# Screening of crystals that contain gallium for bulk modulus

Which of 11 crystals that contain gallium has a bulk modulus of 117 GPa, within 4 GPa? The bulk modulus is calculated for one candidate at a time with PBEsol in VASP 6.6.1. From earlier calculations, the candidates have the following mean nearest-neighbour distances.

| candidate | structure | mean nearest-neighbour distance (Å) |
|---|---|---|
| NaGa2TlTe4 | I422 | 2.8372 |
| Al3GaSb4 | Amm2 | 2.6608 |
| AlGa3P2N2 | P3m1 | 2.0487 |
| GaB3Sb2P2 | Cmm2 | 2.1323 |
| Ga4InP5 | I-4 | 2.3735 |
| GaInCu2O4 | R-3m | 1.8993 |
| AlGaAu | P4mm | 2.5485 |
| Ga3SbP2 | I-4m2 | 2.4230 |
| Al3GaIn2N6 | P3m1 | 1.9358 |
| MgGaInO4 | Imma | 2.0241 |
| TaGaC2 | P6_3mc | 2.0257 |

Earlier results for crystals that contain gallium show that those with a larger mean nearest-neighbour distance mostly have a lower bulk modulus, which guides the choice of candidates.

Calculation begins with MgGaInO4, whose bulk modulus is 155 GPa. The value is too high. Ga4InP5 is calculated next, because its mean nearest-neighbour distance of 2.3735 Å is larger. The result is 80 GPa. A straight line through the last two results puts the target at a mean nearest-neighbour distance of about 2.2011 Å. Of those left, GaB3Sb2P2 comes nearest (2.1323 Å) and gives 107 GPa. The last two results, joined by a straight line, point to a mean nearest-neighbour distance near 2.0430 Å. Among those left, AlGa3P2N2 at 2.0487 Å is closest, and it gives 115 GPa. This crystal is therefore the one sought, and the search ends.